The question considered is which pressure brings the lattice parameter b of AlBiAsP (Pmm2) to 4.1579 Å, with a tolerance of 0.0030 Å. It is answered by SevenNet-l3i5 calculations in SevenNet. Results exist for the settings 0, 0.5, 1 and 2 GPa only. Intermediate settings were not computed.

A first calculation at 2 GPa gives 4.1301 Å. As pressure usually shortens the lattice parameters, and the value obtained so far was too low, the search continued with 0.5 GPa. The result was 4.1718 Å.

From the last two points, a linear estimate puts the target at roughly 1.00 GPa. The nearest setting is 1 GPa, where the result is 4.1580 Å. This is within the tolerance, and the search ends here.